Minimum direct gap among crystals that contain germanium

We search 10 crystals that contain germanium for a minimum direct gap of 2.31 eV, within 0.20 eV, calculating one candidate at a time with PBEsol in Quantum ESPRESSO 7.5. Each candidate's mean atomic mass is known beforehand and is given here.

| candidate | mean atomic mass (u) |
|---|---|
| Ru4Si3Ge (R3) | 70.15 |
| Sc2SiGeO7 (Cm) | 27.51 |
| GeO2 (P6_422) | 34.88 |
| Si4Ge5Sn (I-4m2) | 59.42 |
| ZrGeO4 (P2/c) | 37.98 |
| Mg2GeO4 (spinel) | 26.46 |
| SiGe3O8 (C2) | 31.16 |
| ZrHf2GeO8 (I-42m) | 54.07 |
| Ge4SnTe4Se (Cm) | 99.86 |
| ZrHfGeO6 (P3m1) | 48.70 |

For crystals that contain germanium, earlier results indicate that the minimum direct gap is mostly smaller where the mean atomic mass is higher. The choice of candidates follows this.

For the first candidate, SiGe3O8, the minimum direct gap comes out as 3.78 eV.

Above the target, the search moves to a higher mean atomic mass and takes ZrHfGeO6 (48.70 u). This gives 2.29 eV.

With a result inside the tolerance, this is the crystal sought, found after two runs.